## Progress report: pressure and the volume per atom of Na3YBr6 (Fm-3m)

The aim of this search is the pressure that brings the volume per atom of Na3YBr6 (Fm-3m) to 31.9 Å³ within 0.3 Å³. All runs use r2SCAN in VASP. My runs are restricted to 0, 2, 4 and 6 GPa.

My first calculation was at 0 GPa. The result is 34.5 Å³. The value so far was too high. Since pressure lowers the volume per atom, I moved to 4 GPa, on the side this points to, and obtained 29.9 Å³. On a linear estimate through the last two runs, the target lies at about 2.3 GPa. I used 2 GPa, the nearest available, and obtained 31.7 Å³. With that, the target of 31.9 Å³ is met within the tolerance, after three runs in total.